At what biaxial strain in the (111) plane does the density of CdTe (zinc blende) reach 5.85 g/cm³, within 0.01 g/cm³? We answer this with PBEsol calculations in VASP. Runs are limited to -2, -1, 0, +1 and +2 %, and no intermediate settings are available.

The first run, at 0 %, gives 5.82 g/cm³.

Physically, stretching a crystal usually lowers its density. As the value so far is too low, the next run was made with -1 %, which yields 5.89 g/cm³. The target of 5.85 g/cm³ falls between the results obtained for -1 % and 0 %, two adjacent settings, and both miss it by more than the tolerance. The search therefore ends with 0 % as the closest setting, at 5.82 g/cm³. A straight line through the two results reaches the target near -0.4 %.